At what pressure does VZn3 (Cu3Au type) attain a longitudinal speed of sound of 6.0 km/s, to within 0.1 km/s? Calculations with PBEsol in VASP are used to answer this. Within this study, a crystal can be evaluated at 0, 2, 4 and 8 GPa only.

The first run, at 2 GPa, gives 5.7 km/s. The result lies below the target. To establish which way to proceed, the calculation is repeated at 4 GPa, with the result 5.8 km/s. The last two results, joined by a straight line, point to about 8.0 GPa. Calculation at the nearest available setting, 8 GPa, returns 6.0 km/s. This is within the tolerance around the target, and no further runs are needed. The search required three runs in total.